A crystal with a maximum zone-centre phonon frequency without LO shift of 438 cm⁻¹, to within 20 cm⁻¹, is to be found among 11 crystals of four elements. Each candidate is calculated in turn with PBEsol in the unnamed code. Values of the mean nearest-neighbour distance from earlier calculations are given below for all candidates.

| candidate | mean nearest-neighbour distance (Å) |
|---|---|
| LaYGa2O6 (P4/mmm) | 2.0629 |
| KTl2AsO4 (I-42m) | 2.0872 |
| Ag5PS4I2 (Amm2) | 2.3654 |
| YAlPt2P (P4/nmm) | 2.5620 |
| LuScNb2O8 (I-4m2) | 1.8910 |
| W2MoSi5Ge (Cm) | 2.5896 |
| CaHgBiF (P4/nmm) | 2.7113 |
| Ba2RuSnO6 (Fm-3m) | 2.1794 |
| Ga2InSbAs2 (Imm2) | 2.5161 |
| BaPdSiGe2 (I4mm) | 2.6676 |
| SrCaSbI (Pmmm) | 3.1648 |

Earlier results for crystals of four elements show that those with a larger mean nearest-neighbour distance mostly have a lower maximum zone-centre phonon frequency without LO shift. This was used to guide the choice of candidates.

Ba2RuSnO6 is calculated first. A maximum zone-centre phonon frequency without LO shift of 724 cm⁻¹ is obtained.

With the result too high, W2MoSi5Ge is taken next, as its mean nearest-neighbour distance of 2.5896 Å is larger. It gives 427 cm⁻¹.

The target 438 cm⁻¹ is thereby met, so this crystal was taken as the one looked for.